**Search over pressure for a chosen lattice parameter a of VW3Se2S6 (P3m1)**

At which pressure does the lattice parameter a of VW3Se2S6 (P3m1) reach 3.2462 Å, within 0.0020 Å? I answer this with rVV10 calculations in the unnamed code. In this workflow I am limited to the settings 0, 1, 2 and 4 GPa.

I start at 4 GPa, which gives 3.2095 Å. So far the result has been too low. Pressure usually shortens the lattice parameters, which is why I chose 1 GPa for the next run. The result was 3.2371 Å. The straight line through the last two results crosses the target at about 0.0 GPa. At the nearest setting, 0 GPa, I get 3.2471 Å. The search is complete after three runs, as the result falls within the tolerance.

Below is the full list of runs described above, from first to last.

\begin{tabular}{lr}
\hline
pressure (GPa) & a (Å) \\
\hline
4 & 3.2095 \\
1 & 3.2371 \\
0 & 3.2471 \\
\hline
\end{tabular}